## Selecting from crystals that contain antimony by minimum direct gap

Exercise: search 14 crystals that contain antimony for a minimum direct gap of 1.9 eV. The tolerance is 0.1 eV. We calculate one candidate at a time with PW91 in FLEUR. The crystal structures were relaxed beforehand with PBE. The table below gives the known mean atomic mass of every candidate.

```
candidate,structure,mean atomic mass (u)
Al2SbP,P-4m2,52
AlSb,zinc blende,74
Pb4BiSb3O14,R-3m,74
Sn4BiSb3O14,R-3m,58
KSbS2,R-3m,56
MgSb2O6,P4_2/mnm,40
Sr2AlSbO6,Fm-3m,42
Ca2Mg4Bi3Sb,Cm,93
LiSbF4,R-3m,34
Al3InSb4,Pmm2,85
TlSbTe2,R-3m,145
Li3Sb,P6_3/mmc,36
Al2GaInSb4,P-4m2,91
Al2SbAs,P-4m2,63
```

Among crystals that contain antimony, a higher mean atomic mass mostly goes with a smaller minimum direct gap. This is known from earlier results. It helps us choose the next candidate.

The search begins with MgSb2O6, which gives 1.1 eV.

The result falls short of the target. The next candidate should have a lower mean atomic mass. We take LiSbF4, whose mean atomic mass is 34 u, and obtain 3.6 eV.

The result exceeds the target. The next candidate should have a higher mean atomic mass. We take Li3Sb, whose mean atomic mass is 36 u, and obtain 1.8 eV.

The tolerance is met. We have found the crystal after three runs.